Which value of the pressure brings H5C9SClO (P-1) to the wanted minimum direct gap

The question was what pressure brings the minimum direct gap of H5C9SClO (P-1) to 2.815 eV, give or take 0.020 eV. I searched for the answer with G0W0@HSE06 in VASP 6.6.1. I should mention that the geometries were relaxed beforehand with r2SCAN+D3(BJ). Any run I do has to be at one of 0, 1.5, 3 and 4.5 GPa, as no other settings are possible.

My first run, at 0 GPa, gave 3.246 eV. The value from my first run was too high, and that run had used the last setting available in that direction. That left one side only, so I tried 1.5 GPa and got 3.020 eV. Following a straight line through the last two results, I expected the target near 2.9 GPa. So I tried 3 GPa, the nearest setting, and got 2.883 eV. Still not far enough, so I pushed on to 4.5 GPa, which gave 2.803 eV. This is close enough to 2.815 eV, and the search ended with that run.